Which of 14 crystals that contain arsenic has an estimated Vickers hardness of 3.4 GPa, within 0.1 GPa? The estimated Vickers hardness is calculated with SevenNet-l3i5+D3(BJ) in SevenNet 0.13.0, one candidate at a time. For each candidate, the formation energy is known from earlier calculations. The table shows these values.

```
candidate,formation energy (eV/atom)
Al4SbAs3 (Cm),-0.3183
Al2In3As3P2 (R3m),-0.2897
Al4GaAs4P (I-4),-0.4489
AlGa4As4P (Cm),-0.3610
Al4GaAsP4 (I-4),-0.5291
InAs (zinc blende),-0.1700
Ga3In2SbAs4 (R3m),-0.1749
Ga5SbAs2P2 (Imm2),-0.2815
Al4SbAs2P (Amm2),-0.3380
GaIn5SbAs5 (Cm),-0.1627
Al3InSbAs3 (Cm),-0.2661
Ga3In4As7 (R3m),-0.2112
Al5Ga2InSb4As4 (P1),-0.0440
Ga3In2As4N (R3m),-0.1530
```

The choice is guided by earlier results. For crystals that contain arsenic, a higher formation energy mostly means a lower estimated Vickers hardness.

Al4SbAs3 is calculated first and gives 4.0 GPa.

This is too high. The next candidate should have a higher formation energy. Ga3In4As7, at -0.2112 eV/atom, gives 3.7 GPa.

The last two results, joined by a straight line, suggest a formation energy of about -0.1041 eV/atom. Next is Ga3In2As4N, whose formation energy of -0.1530 eV/atom comes nearest. It gives 3.4 GPa.

This crystal meets the target. No further candidates are needed.